The question is at which biaxial strain in the (001) plane the density of YGaN2 (P-4m2) reaches 5.370 g/cm³, within 0.006 g/cm³. We answer it with PBEsol calculations in SIESTA 5.4.2. Keep in mind that the calculations are available at -3, -2, -1 and 0 % and at no other settings.

At 0 %, the result is 5.292 g/cm³. The current value is too low, and stretching a crystal usually lowers its density. This points to -2 % as the next setting. The run gives 5.371 g/cm³. That result is close enough to the target, and the search ends.